### Search over pressure for a wanted minimum direct gap of ZnS (P6_3mc)

The pressure at which the minimum direct gap of ZnS (P6_3mc) reaches 3.57 eV, within 0.01 eV, was determined by calculations with HSE06 in the unnamed code. Calculations are restricted to the settings 0, 1.5, 3 and 4.5 GPa, and no others can be run.

At 0 GPa, the first run gave 3.31 eV. Since the first run already used an extreme setting and its value came out too low, the search could only continue in one direction. The next run was made at 3 GPa, which gave 3.49 eV.

A linear estimate from the last two runs puts the target at about 4.3 GPa, so the nearest setting available, 4.5 GPa, was used next. It gave 3.57 eV. The tolerance is met by this value, so the search was concluded.